Search among point defects in crystals that contain antimony for a given change in volume per atom

Target: a change in volume per atom of 2.1 % within 0.2 %, among 12 point defects in crystals that contain antimony. Each candidate is calculated in turn with PBE in VASP.

Earlier calculations give the distance to the site's neighbours of each candidate:

```
candidate    crystal structure                                                             defect  mean distance to neighbours (Å)
CsK3Hg4Sb4                P2/m                                                             25% In                            2.877
In4Sb3P                  P-43m                                                             25% Zn                            2.624
AgSbTeSe                  P3m1  I-doped, −2% biaxial strain in the (0001) plane, cell of 36 atoms                            3.301
AlGa3Sb4                 P-43m                                                           12.5% Ge                            2.508
Ga7Sb3As3P                  P1                                         Si-doped, cell of 28 atoms                            2.512
AlGa3Sb3P                   Cm                                                           8.33% Ge                            2.666
AlGa2Sb3                  P3m1                                         Zn-doped, cell of 24 atoms                            2.651
Al2In4Sb5As               P3m1                                         Ge-doped, cell of 36 atoms                            2.584
Al3Ga2InSb6               P3m1                                         Cd-doped, cell of 36 atoms                            2.813
LaSb2As3                  Amm2                8.33% Sn, +1.5% biaxial strain in the (10-10) plane                            3.056
AlGa5Sb6                  P3m1                                         Si-doped, cell of 36 atoms                            2.664
Zr5AgSb3              P6_3/mcm                                                              5% Hf                            3.242
```

Earlier results for point defects in crystals that contain antimony show that a larger distance to the site's neighbours mostly goes with a larger change in volume per atom. This guides the choice of candidates. Starting with Ge-doped Al2In4Sb5As: change in volume per atom -1.4 %. Below the target, so a larger distance to the site's neighbours is tried next. CsK3Hg4Sb4 with 25% In, at 2.877 Å, gives 2.0 %. Match found after two runs: this crystal meets 2.1 % within tolerance.